Zr2HfO6 (P-3m1): the pressure at which a target band gap is reached

This page records a search for the pressure that gives Zr2HfO6 (P-3m1) a band gap of 3.45 eV, within 0.01 eV. All runs were made with PBE in Quantum ESPRESSO. Only the settings 0, 2, 4 and 8 GPa can be used for the runs.

The search is started at 0 GPa, where 3.42 eV results. Too low a value was returned by the first run, made at an extreme setting. This left settings on a single side, of which 2 GPa was taken next. It gave 3.45 eV. The search ends at 2 GPa, where 3.45 eV is obtained, after two runs.